### Determination of the share of Se replaced by S at which VCu3Se4 (P-43m) attains a target lattice parameter a

The aim was to find the share of Se replaced by S for which the lattice parameter a of VCu3Se4 (P-43m) equals 5.5995 Å to within 0.0100 Å. To this end, optB88-vdW calculations were run with SIESTA. Only the settings 0, 25, 50, 75 and 100 % can be used for the runs.

A first calculation was made at 75 %, yielding 5.4515 Å. With the value below the target and only one run available, a second point was required. At 25 %, 5.5500 Å was obtained. The previous change proved too small. Proceeding in the same direction, a run at 0 % was carried out and yielded 5.6011 Å. The target of 5.5995 Å is thus met within the tolerance, and the search is ended after three runs. An exact value of 5.5995 Å would, by interpolation between the runs, correspond to about 0.8 %.